### Shear modulus among crystals of space group C222

Which of 12 crystals of space group C222 has a shear modulus of 112.4 GPa, within a tolerance of 4.0 GPa? To answer this, the shear modulus is computed for each candidate in turn with PET-OMAD-S in UPET 0.3.1.

For each candidate the formation energy is known from prior calculations, as set out below.

```
candidate	formation energy (eV/atom)
Ta3Si2Ge4	-0.396
Zn3CdP8	-0.148
TiTaSiC3	-0.016
AlGa2In2N5	-0.498
Mg3CuAg4	-0.141
TiTa2NbSi8	-0.626
ZnCd3P8	-0.119
AlIn4BBi4P2	0.171
HfTa2Si6	-0.583
Mg3Cu2Ag3	-0.095
ZrHfTi2Si4Ge4	-0.564
AlGa2In2Sb5	-0.091
```

Among crystals of space group C222, previous calculations indicate that a higher formation energy generally accompanies a lower shear modulus. The search is directed accordingly.

The initial candidate, TiTaSiC3, gives a value of 67.2 GPa.

The value lies below the target. The next candidate is therefore Ta3Si2Ge4, with a lower formation energy of -0.396 eV/atom, and its calculation yields 114.2 GPa.

This crystal thus satisfies the condition of the search, which ends here.